We want to find the pressure at which the lattice parameter a of InAgO2 (R-3m) reaches 3.1382 Å, within 0.0070 Å. To answer this, we run calculations with SCAN in VASP 6.6.1. For this question, the available settings are 0, 4, 8 and 16 GPa, and we cannot compute any values in between.

The first run, at 0 GPa, gives 3.2856 Å. So far the result is too high. We know that pressure usually shortens the lattice parameters. This points to 8 GPa, which yields 3.2016 Å. The last two runs suggest, by a straight line, that the target lies at about 14.0 GPa. We therefore run at 16 GPa, the closest available choice, and get 3.1364 Å. This result, 3.1364 Å at 16 GPa, lies close enough to 3.1382 Å, and we stop after three runs.

Here are all the runs described above, listed from first to last:

| pressure (GPa) | a (Å) |
|---|---|
| 0 | 3.2856 |
| 8 | 3.2016 |
| 16 | 3.1364 |